Selection of a crystal by volume per atom from crystals of space group Cm

Among 11 crystals of space group Cm, a crystal with a volume per atom of 25.689 Å³, within 0.700 Å³, was sought by calculating the volume per atom of one candidate after another with PBE+D3(BJ) in CP2K 2026.2. For all candidates, the mean atomic mass is known beforehand, as shown below.

```
candidate    mean atomic mass (u)
Ga3InO6                        42
Zn4TeS3                        61
Cd6TeSe2S3                     88
Ga2In4As3N3                    72
Al5InN6                        28
Ga3BSbAs3                      71
Ga2In4As3P3                    76
Sn2SeS3                        69
MgZn3CdO5                      41
Bi3Sb5                        154
Al3In2SbAs4                    73
```

Among crystals of space group Cm, a higher mean atomic mass has in earlier results mostly gone with a larger volume per atom, which served as a guide in choosing the next candidate.

For Bi3Sb5, the first crystal calculated, the volume per atom is 32.343 Å³. Too high a value calls for a lower mean atomic mass, so Cd6TeSe2S3, with 88 u, follows and gives 28.160 Å³. Drawing a straight line through the last two points suggests a mean atomic mass of roughly 49 u, and Ga3InO6, at 42 u, is the closest candidate left. Its value is 11.669 Å³. The straight line connecting the two most recent results reaches the target at a mean atomic mass of about 81 u, so Ga2In4As3P3, with 76 u, is calculated next. It gives 25.296 Å³. Its result meets the target of 25.689 Å³ within the tolerance, which identifies it as the crystal sought.